Here the question is at which biaxial strain in the (001) plane the strain normal to the plane of TiPtSn (half-Heusler) comes to −2.5 % (within 0.5 %). Calculations with CHGNet 0.3.0 in the chgnet package provide the answer. Runs are available at -3, -1.5, +1.5 and +3 % and at no other settings.

A first run at −1.5 % returns 2.6 %. The value so far is too high. Since a crystal that is stretched in a plane usually gets thinner across it, the next run moved to +3 %, which gave −4.1 %. Following a straight line through the two most recent runs, we expect the target around +1.9 %. At +1.5 %, the nearest available setting, we obtain −2.4 %. This is within the tolerance of the target value, so the search ends here after three runs.

All of the runs described above are summarised in the following table, in chronological order.

| strain (%) | normal strain (%) |
|---|---|
| −1.5 | 2.6 |
| 3 | −4.1 |
| 1.5 | −2.4 |